Which of 14 crystals of space group R-3m has a transverse speed of sound of 3.50 km/s (tolerance 0.20 km/s)? Candidates are evaluated sequentially with PET-OMAD-S in UPET.

Prior values of mean atomic mass for every candidate are given in the table below.

\begin{tabular}{lr}
\hline
candidate & mean atomic mass (u) \\
\hline
AuSbS2 & 96 \\
HgPbTe2 & 166 \\
SiGe5N8 & 36 \\
AlCuO2 & 31 \\
Al2PN & 25 \\
KYTe2 & 96 \\
Cd2TeS & 96 \\
Nb2VB6 & 34 \\
NaPt4Sb2 & 150 \\
Pb2TeS & 144 \\
Zr3Hf4N7 & 78 \\
Zr2Hf3N5 & 79 \\
Sn2TeS & 99 \\
LiBiTe2 & 118 \\
\hline
\end{tabular}

Previous results for crystals of space group R-3m establish a tendency for the transverse speed of sound to be lower where the mean atomic mass is higher. The search makes use of this.

For SiGe5N8, the first candidate, the calculated transverse speed of sound is 5.46 km/s. This is above the target, so the next candidate has a higher mean atomic mass: AuSbS2, with a mean atomic mass of 96 u. It gives 1.13 km/s. Linear estimate: mean atomic mass of about 63 u. Among the remaining candidates, Zr3Hf4N7 (78 u) is nearest and yields 3.62 km/s. This crystal is therefore identified as the one sought, and no further candidates are examined.